**Finding a crystal with a given electron affinity among films that contain boron**

I wanted to find which of 9 films that contain boron has an electron affinity of 2.5 eV, within 0.1 eV, calculating the electron affinity for one candidate at a time with PBE in GPAW. The band gap of each candidate is known from earlier calculations and is listed below.

```
candidate          crystal structure                   film  band gap (eV)
Al5B5As8P2(11-20)                  –  9 Å, P at the surface            0.4
LiBC5(010)                      Amm2                  7.6 Å            0.6
AlB2P3(110)                   Cmc2_1                 10.3 Å            1.1
BAs(110)                 zinc blende                 20.4 Å            0.3
B2SbP(11-20)                    P3m1                  3.5 Å            0.8
B6P(0001)                       R-3m                  7.9 Å            1.3
B3AsN2(100)                     Imm2                  8.6 Å            1.5
BN(110)                  zinc blende                  3.8 Å            0.5
AlBN2(11-20)                    P3m1                  7.2 Å            2.4
```

For films that contain boron, earlier results show that a larger band gap mostly goes with a smaller electron affinity, and I choose the next candidate on that basis.

Starting candidate: BN(110), result 5.7 eV. Since the value exceeds the target, I took AlBN2(11-20), whose band gap is larger at 2.4 eV. The result was 2.5 eV. This is the crystal the search was meant to find, and no further candidates need checking.